### How to tune the volume per atom of TiNb2CN2 (P3m1) through the strain along [11-20] under uniaxial stress

Our goal is a volume per atom of 10.590 Å³ for TiNb2CN2 (P3m1), within 0.010 Å³, and the setting we can change is the strain along [11-20] under uniaxial stress. We find it by running r2SCAN calculations in VASP. The settings available to us are limited to -2.4, -1.2, 0, +1.2 and +2.4 %, so the search has to stay within these values.

To start, we run the calculation at +2.4 %. It gives 10.639 Å³. Let us use what we know from physics. The current value is too high, and stretching a crystal usually gives it more volume. That points us toward 0 %, and the calculation gives 10.542 Å³. A straight line through the last two runs reaches the target at about +1.2 %. The nearest setting available is +1.2 %, and it gives 10.588 Å³. We have reached 10.590 Å³ within the tolerance, and the search ends here.